Among 13 crystals of four elements, one with an effective electron mass of 0.26 mₑ, within 0.03 mₑ, is sought. The effective electron mass is calculated for one candidate at a time at the PBEsol level with the unnamed plane-wave code.

For each candidate, the minimum direct gap obtained in earlier calculations is summarised in the table below.

| candidate | structure | minimum direct gap (eV) |
|---|---|---|
| Ba2ZrTiO6 | Pmm2 | 2.7 |
| Sc2SiSnO7 | Cm | 4.1 |
| BaCaTi2O6 | Fm-3m | 1.8 |
| Mg2ZrHfO6 | P4/mmm | 1.1 |
| AlGa4InAs6 | R3 | 0.3 |
| MgZn5Te5S | P3m1 | 0.6 |
| YAl2InN4 | P-42m | 1.8 |
| ZnAg2SiS4 | Pmn2_1 | 1.3 |
| ZnCd2Hg2S5 | Cm | 0.4 |
| Ga4SbAsP2 | I-42m | 0.5 |
| Th2BrN2Cl | P2_1/m | 2.5 |
| LaScAl2O6 | I-42m | 3.1 |
| Al2In4As5P | P3m1 | 0.3 |

In previous results for crystals of four elements, the minimum direct gap and the effective electron mass tend to rise together, so a larger minimum direct gap is taken to indicate a larger effective electron mass when candidates are selected.

ZnCd2Hg2S5 is calculated first and gives 0.06 mₑ. A larger minimum direct gap is sought next because the value is too low, and Mg2ZrHfO6, with a minimum direct gap of 1.1 eV, gives 0.24 mₑ. This crystal is therefore the one sought, and the search was ended after two runs.